The question is which biaxial strain in the (0001) plane gives Al5GaAs3P3 (P3m1) a density of 3.458 g/cm³, with a tolerance of 0.010 g/cm³. PBEsol+D3(BJ) calculations in GPAW 26.7.0 settle it. The available settings are -2, -1, 0, +1 and +2 %. No other setting can be run.

At +1 %, the first calculation gives 3.364 g/cm³. It is known that stretching a crystal usually lowers its density. Because the current value is too low, the next run used -1 % and obtained 3.461 g/cm³. That result is within the tolerance, and the search stops after two runs. Exactly 3.458 g/cm³ would fall near -0.94 %, interpolated from the runs.